Using rSCAN in GPAW, we calculate the electron affinity of 13 sheets that contain selenium one by one until we find an electron affinity of 4.36 eV within 0.05 eV. The structures used here were not relaxed with the same method: they had been relaxed with PBE+D3(BJ) beforehand. From earlier calculations we have the following values of band gap for the candidates.

| candidate | form | band gap (eV) |
|---|---|---|
| InSe | single layer | 2.01 |
| ZrTeSe | 3 layers | 0.49 |
| WSe2 | 2 layers | 1.39 |
| PtSnSe4 | single layer | 1.01 |
| Cu2WSe2S2 | single layer | 1.59 |
| BiSbTeSe2 | 2 layers | 0.75 |
| Bi2Se3 | single layer | 1.24 |
| ZrSeS | 4 layers | 0.76 |
| MoSeS | 2 layers | 1.32 |
| Sb2Te2Se | 3 layers | 0.35 |
| HfSe2 | turned 180°, Se over a hollow | 0.80 |
| ZrHfSe4 | 2 layers | 0.61 |
| MoSe2 | 4 layers | 0.96 |

Among sheets that contain selenium, a larger band gap has so far mostly gone with a smaller electron affinity. This guides the choice of the next candidate. Our first candidate, ZrHfSe4, gives 5.23 eV. The value exceeds the target, so MoSeS, with a larger band gap of 1.32 eV, comes next and gives 4.74 eV. Fitting a straight line to the last two results points to a band gap of about 1.87 eV. The nearest candidate left is InSe with 2.01 eV, and we find 4.34 eV. That makes it the crystal we set out to find.